# Identifying which of the crystals of space group P4/nmm meets a set density

This search looked for a crystal among 10 crystals of space group P4/nmm whose density was 3.89 g/cm³ to within 0.20 g/cm³. Each candidate was calculated separately with PBEsol in the unnamed plane-wave code. The candidates and their known mean atomic mass were as follows.

| candidate | mean atomic mass (u) |
|---|---|
| BaCuSF | 63 |
| InSe2 | 91 |
| NaHI | 50 |
| P | 31 |
| LaFeAsO | 71 |
| AgPbSeF | 103 |
| LaFePO | 60 |
| CaO | 28 |
| LaSbTe | 129 |
| LaBiS2F | 86 |

The choice was guided by earlier results for crystals of space group P4/nmm: in most of them, a higher mean atomic mass came with a higher density.

The search began with P, whose density came out as 2.96 g/cm³. To bring the value up toward the target, NaHI was taken next for its higher mean atomic mass of 50 u. The result was 4.00 g/cm³. This crystal was accepted as the one sought, which ended the search.